# Finding a crystal with a chosen maximum zone-centre phonon frequency without LO shift among crystals of space group P4/mmm

Question: which of 10 crystals of space group P4/mmm reaches a maximum zone-centre phonon frequency without LO shift of 600 cm⁻¹, within 10 cm⁻¹? I answer it one calculation at a time, with PBEsol in the unnamed plane-wave code.

Known volumes per atom of the candidates, from earlier calculations:

| candidate | volume per atom (Å³) |
|---|---|
| SiGePb6O2 | 23.9 |
| InMo3 | 16.6 |
| AlGaIr2 | 13.6 |
| Sr6SeCN2 | 24.6 |
| BaSrTa2O6 | 13.2 |
| Al7Cd | 17.0 |
| Mg2ZnCdS4 | 17.7 |
| ZrHf2NbN4 | 11.3 |
| HfNbMo2N4 | 10.4 |
| Al2CoPt | 12.8 |

For crystals of space group P4/mmm, I know from earlier results that the maximum zone-centre phonon frequency without LO shift is mostly lower when the volume per atom is larger. I pick candidates accordingly.

Starting with InMo3: 269 cm⁻¹.

That is below the target. Next is HfNbMo2N4, with a smaller volume per atom of 10.4 Å³. Result: 603 cm⁻¹.

This crystal fits, which ends the search.